This example asks at which thickness of a film with (001) faces the density of states near the Fermi level of Pt2Ir (Immm) equals 1.80 states/eV per atom, to within 0.02 states/eV per atom. We answer it by calculations in VASP with PBE. Calculations are available only at the following settings: 4.2, 8.3, 12.5 and 16.7 Å.

At 4.2 Å, the first calculation gives 2.72 states/eV per atom. Since the first run already sat at one end of the range of settings and its value was too high, the remaining candidates all lie on one side of it. Of these, 12.5 Å comes next, and it gives 1.85 states/eV per atom. Since the last step helped but did not go far enough, the next run is at 16.7 Å. It gives 1.79 states/eV per atom. This is within the tolerance of the target, so the search ends here.